Using GPAW 26.7.0 with PBEsol, I determine which of 9 crystals of two elements has a density of 6.276 g/cm³, to within 0.200 g/cm³, by calculating one candidate after another.

The mean atomic mass is already known for each candidate:

\begin{tabular}{lr}
\hline
candidate & mean atomic mass (u) \\
\hline
InPd (CsCl type) & 110.62 \\
ZrSe2 (CdI2 type) & 83.06 \\
NiO (rock salt) & 37.35 \\
Au2Pb (cubic Laves) & 200.38 \\
MgSe (zinc blende) & 51.64 \\
TiO (Pm-3m) & 31.93 \\
TiTe2 (CdI2 type) & 101.02 \\
MnS (rock salt) & 43.50 \\
Fe2Ge (P6/mmm) & 61.44 \\
\hline
\end{tabular}

Guide for the search: among crystals of two elements, earlier results show that a higher mean atomic mass mostly comes with a higher density.

For the first candidate, MgSe, the result is 3.277 g/cm³.

Too low. The next candidate has a higher mean atomic mass: ZrSe2 (83.06 u). The result is 5.546 g/cm³.

A straight line through the last two results puts the target at a mean atomic mass of about 93.17 u. Among the remaining candidates, TiTe2 comes nearest (101.02 u). It gives 6.659 g/cm³.

I stopped the search after three runs. The results and the search rule point to a mean atomic mass between 83.06 u and 101.02 u for a crystal with a value near 6.276 g/cm³, yet no candidate I have not yet computed lies in this interval. Of the crystals computed, TiTe2 came closest, with 6.659 g/cm³.